For BN (P6_3/mmc), the band gap depends on the strain along [11-20] under uniaxial stress. We look for the setting that gives 3.467 eV, within 0.004 eV, using rev-vdW-DF2 in Quantum ESPRESSO 7.5. The choice is restricted. Runs are possible at -0.8, 0, +0.8 and +1.6 %, and not at values in between.

Our first run is at -0.8 %. It yields 3.545 eV. The first setting tried was the outermost one available. The value it produced was too high. Only one direction is left open. The next run uses +0.8 % and returns 3.498 eV.

Following the straight line through the last two runs leads to about +1.86 %. So the next run is at +1.6 %, which yields 3.465 eV. This meets the target of 3.467 eV within the tolerance. The search took three runs.